# Screening crystals that contain silicon for a chosen density

Here is a search problem. Which of these 13 crystals that contain silicon has a density of 9.3 g/cm³ to within 0.3 g/cm³? We answer it with Quantum ESPRESSO at the PBEsol level, one candidate after another.

We already know the mean atomic mass of every candidate, as listed below.

```
candidate     structure  mean atomic mass (u)
Zn2SiO4          spinel                    32
HfSi3PbO9         P-6c2                    44
Si3Ge3N8             C2                    30
Si4PbC5             I-4                    38
SiSnC2           P6_3mc                    43
Al2SiO5            Pnma                    20
Si3GeO8            Immm                    24
TaNbW2Si6Ge2         Pm                    80
Ti3Mo3Si4          Amm2                    54
Si2SnO6            C2/c                    30
SiSe2            rutile                    62
LaIr3SiGe      P6_3/mmc                   136
NiPd3Ir2Si3          Pm                    94
```

To choose the next candidate, we use a trend from earlier results for crystals that contain silicon: where the mean atomic mass is higher, the density is mostly higher too.

We start with Si3GeO8, which gives 4.8 g/cm³. This is too low, so a crystal with a higher mean atomic mass is chosen next: TaNbW2Si6Ge2, with a mean atomic mass of 80 u. It gives 9.3 g/cm³. That matches the target of 9.3 g/cm³, so the search ends with this crystal.